Here is a search problem. For W2MoS9 (Cmmm), at which pressure does the lattice parameter b come to 15.553 Å within 0.010 Å? The runs use PBEsol in the unnamed code. For this exercise, a calculation can be done at 0, 1, 2, 3 and 4 GPa, but not in between or beyond these values.

The first run, at 0 GPa, gives 15.636 Å. The current value is too high, and pressure usually shortens the lattice parameters. Both together point to 2 GPa as the next setting. Running it gives 15.487 Å.

A linear estimate from the last two runs puts the target at roughly 1.1 GPa. The nearest setting we can use is 1 GPa, which gives 15.559 Å. This meets the target of 15.553 Å within the tolerance, which took three runs in all.